A target band gap among crystals with the zinc-blende structure

Here the search runs over 12 crystals with the zinc-blende structure, seeking a band gap of 1.43 eV within 0.07 eV. We compute one candidate at a time, with RPBE in VASP.

The following table collects the mean nearest-neighbour distance of the candidates, as found in earlier calculations.

```
candidate	mean nearest-neighbour distance (Å)
GaN	1.9846
GePb	2.8264
PtGe	2.4571
HfGe	2.6641
InAs	2.7097
TaGe	2.5564
AlP	2.3981
MgO	2.0133
GaP	2.4036
NbN	2.0717
SnC	2.2184
InP	2.6051
```

Among crystals with the zinc-blende structure, a larger mean nearest-neighbour distance has mostly gone together with a smaller band gap in earlier results, and we use this to choose.

For the first candidate, PtGe, the calculation gives 0.00 eV.

The result lies below the target. We therefore move to NbN, with a smaller mean nearest-neighbour distance of 2.0717 Å, and obtain 0.00 eV.

The value is below the target, so we turn to a crystal with a smaller mean nearest-neighbour distance. For GaN, at 1.9846 Å, the result is 1.45 eV.

The search is therefore over: this crystal meets the requirement.